We calculate the distance to the site's neighbours of TiPdPt2Si4 (Pm) with SevenNet-l3i5 in SevenNet at several values of the share of Si replaced by Sb until it equals 2.76 Å within 0.01 Å. The search is restricted to the settings 0, 6.25, 12.5 and 25 %.

The first run, at 25 %, gives 2.81 Å. With the extreme setting the value is too high, which leaves settings on one side only. 12.5 % comes next and gives 2.78 Å.

A straight line through the last two runs reaches the target near 4.2 %. The nearest available setting, 6.25 %, gives 2.76 Å. This lies within the tolerance. Done after three runs.